A target minimum direct gap among crystals that contain tin

The target is a minimum direct gap of 2.088 eV, with a tolerance of 0.100 eV, and the candidates are 13 crystals that contain tin. Their minimum direct gap is calculated one by one with TPSS in VASP. For each candidate, the mean nearest-neighbour distance is already known from earlier calculations. These values are listed below.

```
candidate,mean nearest-neighbour distance (Å)
HfSnN2F2 (P-4m2),2.13
CsSnI3 (cubic perovskite),3.41
Sr2HfSnO6 (I4/m),2.18
Cd2GeSn2O8 (C2/m),2.01
CaGaSnH (P3m1),2.16
HfTiSn2O6 (Fm-3m),2.15
Ba2TiSnO6 (Amm2),2.15
Mg2SnO4 (spinel),2.02
Si2GeSnO8 (Imm2),1.81
SnPbTe2 (P4/mmm),3.23
TiSn2Pb3O9 (Pm),2.07
SnPbTeSe (R3m),3.09
SnSiO4 (P2_1/c),1.83
```

Earlier results suggest a useful rule for crystals that contain tin: where the mean nearest-neighbour distance is larger, the minimum direct gap is mostly smaller. The search followed this rule in choosing candidates.

For HfTiSn2O6, the first candidate, the minimum direct gap is 1.787 eV. As this is below the target, the next candidate is Cd2GeSn2O8, whose mean nearest-neighbour distance of 2.01 Å is smaller. Its calculation yields 0.827 eV. With Cd2GeSn2O8, the result moved in the direction opposite to the one suggested by the mean nearest-neighbour distance. The rule of thumb is thus only approximate, and the search proceeds. With the result too low, Si2GeSnO8 is chosen next for its smaller mean nearest-neighbour distance of 1.81 Å. It gives 2.673 eV. The last two results define a straight line that reaches the target at a mean nearest-neighbour distance of about 1.87 Å. Of the candidates not yet calculated, SnSiO4 (1.83 Å) is closest, and its result is 2.154 eV. Since this lies within the tolerance, the crystal in question is the one sought, and the search stops after four runs.